### Crystals of space group P3m1 screened for a given minimum direct gap

The task was to find which of 10 crystals of space group P3m1 had a minimum direct gap of 0.6 eV, within 0.1 eV. The minimum direct gap was calculated with r2SCAN in VASP 6.6.1 for one candidate at a time. The calculations started from crystal structures that had been relaxed with LDA.

The known mean atomic mass of each candidate is given below.

```
candidate  mean atomic mass (u)
AlGa2Sb3                  88.62
GaAlP2                    39.66
Ga2AsP                    61.34
Sc2InN3                   41.13
Pb3TeSeS                 143.37
LiBSe2                    43.92
In2AsP                    83.88
Al2AsP                    39.96
GaAlAs2                   61.64
Ga2InN3                   49.38
```

For crystals of space group P3m1, earlier results had shown that the mean atomic mass and the minimum direct gap mostly moved in opposite directions, with a higher mean atomic mass giving a smaller minimum direct gap. We relied on this when choosing.

We started with GaAlAs2, which gave 1.3 eV. With the result too high, we chose AlGa2Sb3, whose mean atomic mass of 88.62 u was higher. Its calculation gave 0.8 eV. The result was above the target, and we moved to a higher mean atomic mass with Pb3TeSeS (143.37 u), which gave 0.6 eV. With this result close enough to 0.6 eV, the search among the crystals was complete.